**Finding the right biaxial strain in the (001) plane for a chosen band gap in Mg2SiSnN4 (I-4)**

We look for the biaxial strain in the (001) plane that gives Mg2SiSnN4 (I-4) a band gap of 2.31 eV, within 0.01 eV. Each run is a vdW-DF-cx calculation in SIESTA. The structures themselves were not relaxed here. That was done before, with PBEsol. Runs were possible at a fixed set of settings only. These were -3, -2, -1 and 0 %.

A first calculation at −2 % gives 2.36 eV. The result is above the target. We need a second point to learn the direction. At 0 %, we get 2.27 eV. A straight line through the last two runs hits the target at about −0.9 %. The nearest available setting is −1 %. It gives 2.31 eV. The target is reached, and the search ends after three runs.